Which of 12 crystals of space group P4/mmm has a maximum zone-centre phonon frequency without LO shift of 205.92 cm⁻¹, within 20.00 cm⁻¹? Calculations in UPET with PET-OMat-S answer this, one candidate after another. For each candidate, earlier calculations provide the mean nearest-neighbour distance. The table collects these values.

| candidate | mean nearest-neighbour distance (Å) |
|---|---|
| Sr2HfPbO6 | 2.2518 |
| CoNiW2 | 2.6137 |
| ScNbPb2O6 | 2.1703 |
| Al5FeCu4 | 2.5386 |
| AlGa4Co5 | 2.4890 |
| Mn6PtIrN2 | 2.0968 |
| Al7Si | 2.8137 |
| LiPdPt6 | 2.7361 |
| K2IrMoO6 | 2.1137 |
| Y2NiSiO6 | 1.9491 |
| Co3Cu | 2.4693 |
| Zn2GaNi | 2.5740 |

We use a rule from earlier results for crystals of space group P4/mmm. In these crystals, the maximum zone-centre phonon frequency without LO shift mostly falls as the mean nearest-neighbour distance rises. So a larger mean nearest-neighbour distance points to a lower maximum zone-centre phonon frequency without LO shift. The search begins with Co3Cu, which gives 260.07 cm⁻¹. This result is too high. A crystal with a larger mean nearest-neighbour distance is tried next. That is Zn2GaNi, with a mean nearest-neighbour distance of 2.5740 Å. It gives 218.21 cm⁻¹. This crystal meets the target within the tolerance. No further candidates are needed.